Using PET-OMat-S in UPET 0.3.1, I searched for the share of Ge replaced by Si at which PdPtGe (Pm) has a formation energy of -0.652 eV/atom, within 0.010 eV/atom. Settings other than 0, 33.3, 66.7 and 100 % could not be run, so only those values are covered.

Starting at 0 %, the result is -0.468 eV/atom. With the first run at the end of the range already too high, the search could only move one way. Running 33.3 % gave -0.540 eV/atom.

Drawing a straight line through the last two points puts the target near 85 %. At 100 %, the closest setting available, the result is -0.694 eV/atom. Linearly, the last two runs point to about 82 %. I used 66.7 %, the nearest setting, and got -0.628 eV/atom. Neither 66.7 % nor 100 % gets within tolerance, although -0.652 eV/atom lies between their results and no setting sits between them. Best of the two is 66.7 % with -0.628 eV/atom. Linear interpolation suggests the target corresponds to about 79 %.